Using SIESTA with LDA, we vary the pressure for NaLiMg2F6 (Amm2) until its lattice parameter a comes to 7.10 Å, within 0.01 Å. Calculations can be done at 0, 2.5, 5 and 10 GPa only, which sets the resolution of the answer.

We start at 10 GPa and obtain 7.01 Å. Setting 2.5 GPa is tried next and gives 7.13 Å. The choice follows from the last result being too low, since pressure usually shortens the lattice parameters. A linear estimate from the last two runs puts the target near 4.4 GPa. We run at 5 GPa, the closest available setting, and obtain 7.08 Å. No setting meets the tolerance. The target of 7.10 Å lies between the results for 2.5 GPa and 5 GPa, which are neighbouring settings, but neither is close enough. The nearer one is 5 GPa, with 7.08 Å. A straight line between the two results reaches the target at about 4.0 GPa.